### Density of TaNbW2C2N2 (Pmm2) as a function of biaxial strain in the (001) plane

We look for the biaxial strain in the (001) plane at which TaNbW2C2N2 (Pmm2) has a density of 12.879 g/cm³. A deviation of up to 0.040 g/cm³ is accepted. Each run is a PBEsol calculation with VASP 6.6.1. Runs can be done at 0, +1.5, +3 and +4.5 % and nowhere else. Any answer has to come from one of these settings.

Run 1 is at 0 % and gives 13.720 g/cm³. The search stands at a value that is too high. It is known that stretching a crystal usually lowers its density. Following that, the next setting is +1.5 %. It gives 13.429 g/cm³.

A linear estimate from the last two points puts the target near +4.3 %. We run +4.5 %, the closest setting. It gives 12.857 g/cm³. That is within the tolerance of the target. The search ends here.